The task is to bring the volume per atom of Ga4Se3S (P3m1) to 24.16 Å³, within 0.08 Å³, by changing the biaxial strain in the (0001) plane. Each run is a rev-vdW-DF2 calculation in VASP 6.6.1. We can only run the calculation at -4.5, -3, -1.5 and 0 %. No other settings are available.

Our first calculation is at -4.5 %. It yields 22.57 Å³. With the value too low, and knowing that stretching a crystal usually gives it more volume, we choose -3 %. This run gives 23.10 Å³. Fit a straight line to the last two points. It predicts the target at about 0.0 %. So we try 0 %, which gives 24.14 Å³. This is close enough to 24.16 Å³. The search ends after three runs.